### MgNiBi (half-Heusler): pressure required for a given minimum optical phonon frequency

We look for the pressure at which MgNiBi (half-Heusler) has a minimum optical phonon frequency of 151.03 cm⁻¹, within 0.60 cm⁻¹. The runs use PBE in VASP. The calculations are restricted to the settings 0, 1, 2 and 3 GPa.

The search begins at 2 GPa, where the value is 155.77 cm⁻¹.

Since the value exceeds the target and one run gives no direction, the next run is at 1 GPa. The result is 151.44 cm⁻¹.

The deviation from the target 151.03 cm⁻¹ is within the tolerance. The search ends here.